Calculations with rev-vdW-DF2 in VASP are used to determine the strain along [1-100] under uniaxial stress at which the uniaxial stress of ScGe2SbTe5 (P3m1) equals -0.60 GPa, within 0.06 GPa. The settings at which a calculation may be performed are restricted to -1, -0.5, +0.5 and +1 %.

At +1 %, the calculation yields 0.60 GPa. The next setting is fixed by the observation that more stretching needs more tensile stress. As the present value is too high, the run is made at -0.5 %. It gives -0.33 GPa. A straight line through the last two runs reaches the target at about -0.94 %. The nearest available setting is -1 %, which gives -0.62 GPa. This value is accepted, as it lies within the tolerance of the target.